Tuning the strain normal to the plane of Co2Sb2SO (Pm) by biaxial strain in the (010) plane

I ask at which biaxial strain in the (010) plane the strain normal to the plane of Co2Sb2SO (Pm) reaches 0.90 %, within 0.20 %, and answer it with PET-OMAD-S calculations in UPET. I can only run calculations at the following settings: -1.5, -0.75, +0.75 and +1.5 %.

The run at +0.75 % comes first and gives -0.79 %.
With the value too low at this point, I use the fact that a crystal that is stretched in a plane usually gets thinner across it. Accordingly I run -1.5 % next, which gives 1.68 %.
Drawing a straight line through the two latest results, I expect the target at roughly -0.79 %. The nearest setting I can use is -0.75 %. It gives 0.85 %.
The result falls inside the tolerance, and I stop the search at this point.